This section finds the thickness of a film with (10-10) faces that gives AlAs (wurtzite) a minimum direct gap of 1.71 eV. The tolerance is 0.03 eV. PBE calculations in GPAW with local orbitals are used. The available settings are 3.5, 7, 10.5 and 14 Å. No other settings can be run.

The first run, at 3.5 Å, gives 2.55 eV. The search started at an end of the range. That result is too high. The remaining settings all lie on one side. We run 7 Å next and obtain 1.79 eV. We go further in the same direction, to 14 Å. The result is 1.65 eV. The target lies between the results at 7 Å and 14 Å. The next run is at 10.5 Å, between the two. It gives 1.72 eV. The result meets the target of 1.71 eV within the tolerance. The search ends after four runs.